## Search over shear strain between [110] and [001] for a target mean nearest-neighbour distance in TaAg (P4/nmm)

This search looks for the shear strain between [110] and [001] at which TaAg (P4/nmm) has a mean nearest-neighbour distance of 2.7602 Å, within 0.0020 Å. Each run uses optB88-vdW in SIESTA. Runs are available only at 0, +1.5, +3 and +4.5 %.

Run one is at +1.5 % and gives 2.7897 Å. The value exceeds the target. With only one run the direction is unclear. At +4.5 %, the second run gives 2.7602 Å. This is within the tolerance of the target, so the search stops.